The question is which of 11 point defects in crystals that contain aluminium has a maximum gap near the Fermi level of 2.070 eV, within 0.080 eV. The maximum gap near the Fermi level is calculated for one candidate at a time with PBEsol in VASP.

Earlier calculations give the distance to the site's neighbours of each candidate, as listed below.

| candidate | crystal structure | defect | mean distance to neighbours (Å) |
|---|---|---|---|
| Al2CS | R3m | Cl-doped, cell of 28 atoms | 2.52 |
| AlGa2As3 | Imm2 | In-doped, cell of 30 atoms | 2.60 |
| AlAs | zinc blende | P-doped, cell of 32 atoms | 2.39 |
| ScAlIn2O6 | P-6m2 | F-doped, cell of 30 atoms | 1.91 |
| AlGaB2N4 | P3m1 | Si-doped, cell of 32 atoms | 1.75 |
| Al2GaN3 | Cm | Sn-doped, cell of 36 atoms | 2.13 |
| AlGaInN3 | P3m1 | 8.33% C | 2.21 |
| LaY2AlO6 | R3 | 8.33% N | 2.24 |
| GaAl3N4 | P-43m | S-doped, cell of 32 atoms | 2.25 |
| Al3Ga2P4N | Cm | Cd-doped, cell of 30 atoms | 2.47 |
| Al3InAs4 | P-43m | S-doped, cell of 32 atoms | 2.50 |

The choice draws on earlier results for point defects in crystals that contain aluminium: those with a larger distance to the site's neighbours mostly show a smaller maximum gap near the Fermi level.

First in line is S-doped Al3InAs4, whose maximum gap near the Fermi level is 1.139 eV. With the result too low, S-doped GaAl3N4 is chosen for its smaller distance to the site's neighbours of 2.25 Å. It yields 2.474 eV. Linear estimation from the last two results suggests a distance to the site's neighbours of about 2.33 Å. With 2.39 Å, P-doped AlAs is the nearest candidate left. It yields 1.306 eV. Here the screening comes to an end with no hit. The rule behind the search, together with the results so far, calls for a distance to the site's neighbours between 2.25 Å and 2.39 Å, and the list of untried candidates holds none in that range. With 2.474 eV, the value for S-doped GaAl3N4 was the closest.